**Finding the share of Bi replaced by In that gives AuBi (NiAs type) a chosen density**

Runs with HSEsol in the unnamed plane-wave code are used to find the share of Bi replaced by In that brings the density of AuBi (NiAs type) to 12.3 g/cm³, within 0.1 g/cm³. Calculations are available only at 0, 16.7, 50, 83.3 and 100 %.

Starting at 50 %, the value is 12.8 g/cm³. A second run is needed to find the direction, as the value is too high. At 100 % it gives 11.9 g/cm³. Through the last two results, a straight line meets the target at about 78 %, so the next run is at 83.3 %. It gives 12.3 g/cm³. That lies close enough to the target of 12.3 g/cm³, and the search stops here.